CsCl (CsCl type): which share of Cl replaced by I gives a Poisson's ratio of 0.2489, to within 0.0006? Calculations with PBEsol in Quantum ESPRESSO 7.5 should answer this. The available settings are 0, 25, 50, 75 and 100 %. No runs are possible between or beyond them.

First run at 0 %: 0.2550. An end setting was used first and its value is too high. Only one side is left to search, and 25 % comes next, with 0.2516.

From a linear estimate the target lies at about 45 %. The run at 50 %, as near as is available, gives 0.2488. That meets the target of 0.2489 within tolerance. No further runs needed.